Target: maximum zone-centre phonon frequency without LO shift = 601 cm⁻¹ ± 5 cm⁻¹. Candidates: 10 crystals that contain sulfur. Method: r2SCAN in the unnamed code, one candidate per run.

Values of volume per atom for the candidates, from earlier calculations:

| candidate | structure | volume per atom (Å³) |
|---|---|---|
| Ca2MgS3 | Cc | 27.95 |
| ZnS | zinc blende | 19.56 |
| AlAg2BS4 | I-4 | 18.64 |
| KLuS2 | R-3m | 24.69 |
| MgHgS2 | I-42d | 24.23 |
| Zr2HfS6 | P-3m1 | 20.27 |
| Cd4Se3S | P3m1 | 27.97 |
| HfSnS4 | Imma | 23.58 |
| Mg2SeS | R3m | 24.44 |
| Hg4TeSe2S | P3m1 | 30.11 |

Among crystals that contain sulfur, a larger volume per atom has in earlier results mostly gone with a lower maximum zone-centre phonon frequency without LO shift. The choice of candidates follows this rule.

Ca2MgS3 is calculated first. Its maximum zone-centre phonon frequency without LO shift is 314 cm⁻¹.

Since the value lies below the target, AlAg2BS4 is chosen for its smaller volume per atom of 18.64 Å³. It yields 603 cm⁻¹.

The tolerance is met, and this crystal is the one looked for. The search took two runs.